The task is to find the biaxial strain in the (0001) plane at which Cu5Mo (R-3c) has a density of 9.617 g/cm³, within 0.030 g/cm³, using LDA calculations in VASP 6.6.1. The calculations can only be run at a fixed set of settings: -1.5, 0, +1.5 and +3 %.

To begin with, a calculation at +3 % yields 9.383 g/cm³. The result so far is too low, and physics points the way: stretching a crystal usually lowers its density. Moving accordingly to +1.5 % gives 9.529 g/cm³. The last two points, joined by a straight line, suggest about +0.6 %. Taking the nearest setting, 0 %, the result is 9.684 g/cm³. No available setting hits the target. Between the neighbouring settings 0 % and +1.5 %, the results bracket 9.617 g/cm³ without either being close enough. Of the pair, 0 % comes nearest, at 9.684 g/cm³. Drawing a straight line between the two results suggests the target would be met at about +0.6 %.